## Which of the crystals of four elements has the wanted effective electron mass

The question is which of 15 crystals of four elements has an effective electron mass of 0.34 mₑ, within 0.02 mₑ. The effective electron mass is calculated with PBE in the unnamed plane-wave code, one candidate at a time.

Values of the band gap from earlier calculations are available for all candidates and are shown below.

```
candidate,band gap (eV)
TaAu3Se3S (R3m),0.4
Li2TaNbS6 (R3),0.9
Sc2GaInO6 (Cm),3.1
Cd6TeSe2S3 (Cm),0.4
HfZn2SnN4 (Pc),1.2
Lu4NbGaO10 (Cc),3.4
Al3InSb2P2 (Cm),0.8
SiGe3Sn2N8 (R-3m),1.5
SiGe3Sn4O16 (Imm2),1.0
GaInB2N4 (P3m1),0.9
HfSi2SnO8 (Imm2),2.7
NbAu3Se2S2 (Cmm2),0.4
ScAlIn2N4 (P-42m),1.4
TaSbP4O10 (Pc),1.7
YAlGaN3 (Cm),2.4
```

Within crystals of four elements, previous results suggest that a larger band gap usually comes with a larger effective electron mass, so the band gap serves as a guide. The search opens with Sc2GaInO6, for which the result is 0.45 mₑ. That is too high, so a crystal with a smaller band gap is chosen next: HfSi2SnO8, whose band gap is 2.7 eV. It gives 0.33 mₑ. This result lies within the tolerance, and the crystal is the one sought.